This section searches for the biaxial strain in the (110) plane that brings the volume per atom of InAgS2 (I-42d) to 23.91 Å³, to within 0.04 Å³, using PBEsol calculations in GPAW. The choice is limited to 0, +1, +2 and +3 %, since these are the only settings at which runs can be made.

The first run, at +3 %, gives 24.47 Å³. It is known that stretching a crystal usually gives it more volume. As the value obtained so far is too high, the search moves to +2 %, and the result there is 24.25 Å³. Following a straight line through the last two runs, the target lies near +0.5 %. The next run uses 0 %, the nearest setting, and gives 23.82 Å³. The runs at 0 % and +2 % bracket the target. The next run, at +1 %, gives 24.03 Å³. Since the results for 0 % and +1 % bracket 23.91 Å³ but neither is within the tolerance, no available setting meets the target. The closest result, 23.82 Å³, comes from 0 %. A linear estimate between the two puts the target at approximately +0.4 %.